# Tuning the band gap of Ga2S3 (R-3m) through the pressure

Using r2SCAN+D3(BJ) in VASP 6.6.1, we search for the pressure at which the band gap of Ga2S3 (R-3m) equals 0.19 eV to within 0.03 eV. Here the choice is limited: a run can be performed at 0, 1.5, 3 and 6 GPa, and at no other setting.

Starting at 0 GPa, we obtain 0.51 eV. The first run was made at one end of the range of settings, and its value came out too high. Only settings on one side of it are left to try, so we turn next to 3 GPa, which gives 0.20 eV. This meets the target of 0.19 eV within the tolerance, which brings the search to an end.